**A search among crystals that contain gallium for a given band gap**

Which of 12 crystals that contain gallium has a band gap of 4.6 eV, within 0.1 eV? The band gap is calculated for one candidate at a time with PBE in CP2K. Before these calculations, all crystal structures had been relaxed with PBEsol. For all candidates the mean atomic mass is known in advance.

```
candidate     structure  mean atomic mass (u)
Al3Ga2InN6           Cm                 34.94
La2Al3Ga3Pt4     P6/mmm                112.35
Nb2GaRh            Pmmm                 89.61
YScGaN3              Cm                 40.93
ScGa2InN4         P-42m                 44.41
Al2Ga6SbAs7        P3m1                 69.91
SrCaGa2H2F8      I4/mmm                 30.08
Sc4ZnGa2Ru         R-3m                 60.72
BaZrGa2O6           R32                 46.40
Y3Sc2GaN6          P3m1                 42.53
AlGaIn3As5           Cm                 81.58
Al2GaIn3N6         P3m1                 46.02
```

In crystals that contain gallium, mean atomic mass and band gap mostly move in opposite directions, according to earlier results. So a higher mean atomic mass points to a smaller band gap. This guides the choice.

La2Al3Ga3Pt4 goes first and gives 0.0 eV.

That is too low. The next candidate has a lower mean atomic mass. It is Al3Ga2InN6, at 34.94 u, and it gives 2.1 eV.

The result is below the target, so a crystal with a lower mean atomic mass comes next. This is SrCaGa2H2F8, with 30.08 u. Its result is 4.6 eV.

This crystal meets the target of 4.6 eV. The search stops here.